## Which of the crystals of space group P-6m2 has the wanted minimum direct gap

Which of 12 crystals of space group P-6m2 has a minimum direct gap of 0.582 eV, within 0.100 eV? The minimum direct gap is calculated for one candidate at a time with r2SCAN in VASP 6.6.1. The geometries used here come from an earlier relaxation with PBE. The table below gives the known mean atomic mass of every candidate.

| candidate | mean atomic mass (u) |
|---|---|
| ZnCdO2 | 52 |
| MgHfIn2O6 | 53 |
| Al3InN4 | 31 |
| ScGa3N4 | 39 |
| KZn4SbO3 | 52 |
| Y2GaInO6 | 46 |
| Sc3GaN4 | 33 |
| TiSiO4 | 23 |
| Y2Te2O | 90 |
| KZn4AsO3 | 47 |
| KZn4PO3 | 42 |
| Mn2BiI | 111 |

Earlier data on crystals of space group P-6m2 link the mean atomic mass to the minimum direct gap. A higher mean atomic mass there mostly means a smaller minimum direct gap. This directs the search.

First candidate: Al3InN4, with a minimum direct gap of 2.551 eV.

The result is above the target. The next candidate should have a higher mean atomic mass. MgHfIn2O6, at 53 u, gives 0.526 eV.

The search ends with this crystal, after two runs. Its result is within the tolerance.